The aim here is to find the share of Hf replaced by Nb at which the density of ZrHfCN (P3m1) equals 8.23 g/cm³ to within 0.10 g/cm³. The calculations use PBE as implemented in VASP. Calculations are available only at 0, 33.3, 66.7 and 100 %.

A first calculation at 33.3 % yields 9.11 g/cm³. Since the result is too high and its dependence on the setting is not yet known, a second run follows at 66.7 %. It yields 8.29 g/cm³. With this result inside the tolerance, the search is complete.